For 12 crystals of four elements, the longitudinal speed of sound is calculated with PBEsol in GPAW 26.7.0, candidate by candidate, until one reaches 6.41 km/s within 0.10 km/s.

The following table lists the volume per atom for each candidate, taken from earlier calculations.

| candidate | structure | volume per atom (Å³) |
|---|---|---|
| ZnCdSn2As4 | I-4 | 26.40 |
| In3AgAs2Te2 | P-4m2 | 30.36 |
| NaLiY2Se4 | C2/m | 23.56 |
| Be3CdSe3S | R3m | 18.78 |
| In3AgSb2Te2 | P-4m2 | 33.56 |
| Al2GaAg3S6 | P31m | 18.10 |
| Zn2HgSeS2 | P3m1 | 22.29 |
| LuY2ScO6 | P-6m2 | 13.83 |
| YSc2InN4 | P2/m | 12.26 |
| AlGaBiAs | I2_12_12_1 | 27.00 |
| Cs2Cd2Br5Cl | I4/mmm | 32.05 |
| MgHg2SeS2 | I-4m2 | 25.57 |

Earlier results for crystals of four elements show that those with a larger volume per atom mostly have a lower longitudinal speed of sound. The search uses this to choose the next candidate.

1. For Cs2Cd2Br5Cl, the first candidate, the result is 3.22 km/s.
2. Since the value is below the target, a crystal with a smaller volume per atom is chosen next. This is Al2GaAg3S6, at 18.10 Å³, and it gives 5.16 km/s.
3. Too low. The next candidate, YSc2InN4, has a smaller volume per atom of 12.26 Å³ and gives 7.82 km/s.
4. The linear estimate from the last two results is a volume per atom of about 15.36 Å³. The closest remaining candidate is LuY2ScO6, with 13.83 Å³. It gives 6.47 km/s.

With this value inside the tolerance, the crystal is the one sought, and the workflow finishes after four runs.